At which biaxial strain in the (100) plane does the mean nearest-neighbour distance of YSc2N3 (P4/mmm) come to 2.2311 Å, within 0.0020 Å? We answer this with PBEsol calculations in VASP. Calculations are only available at the following settings: -1.5, -0.75, 0, +0.75 and +1.5 %.

To begin with, we calculate at 0 % and get 2.2492 Å.
With the value too high at this point, the physics helps: stretching a crystal usually moves its atoms apart. Following that, the next setting is -1.5 %, which gave 2.2315 Å.
That is within the tolerance, so the search stops here.